Finding the biaxial strain in the (001) plane that gives RuSi (CsCl type) a chosen density

The biaxial strain in the (001) plane is adjusted until the density of RuSi (CsCl type) lies within 0.02 g/cm³ of 8.60 g/cm³. Each run uses PBE as implemented in VASP. The available runs cover the settings -1, 0, +1 and +2 %. No other setting can be run.

Starting at 0 %, the calculation returns 8.47 g/cm³.

The last result was too low. The correction follows from the fact that stretching a crystal usually lowers its density. The next run was made at -1 %. This gave 8.60 g/cm³.

This result lies within the tolerance, so the search ends here.